### Setting the uniaxial stress of SiGeSn2 (P-4m2) through the strain along [110] under uniaxial stress

This section finds the strain along [110] under uniaxial stress that gives SiGeSn2 (P-4m2) a uniaxial stress of 0.42 GPa. The tolerance is 0.04 GPa. GFN1-xTB calculations in tblite 0.8.0 are used. The choice of setting is limited to -1, -0.5, +0.5 and +1 %.

The first run, at -1 %, gives -0.42 GPa.

The last result is too low, and more stretching needs more tensile stress. The next setting is -0.5 %. It yields -0.22 GPa.

Drawing a straight line through the last two results gives about +1.10 %. At +1 %, the nearest setting, the result is 0.44 GPa.

That is close enough to 0.42 GPa. No further runs are needed.